Biaxial strain in the (0001) plane as a control on the band gap of TiMnO3 (R3c)

Using LDA in CP2K 2026.2, the biaxial strain in the (0001) plane is varied until the band gap of TiMnO3 (R3c) lies within 0.01 eV of 1.05 eV. All calculations start from structures previously relaxed with r2SCAN. The available settings were limited to -2.4, -1.6, -0.8 and 0 %.

With the setting at 0 %, the first result is 1.11 eV. With the first setting already at the limit of the range and its result too high, every remaining candidate lies on one side. Next in line is -0.8 %, with a result of 1.05 eV. Here the target of 1.05 eV is met within the tolerance, after two runs in total.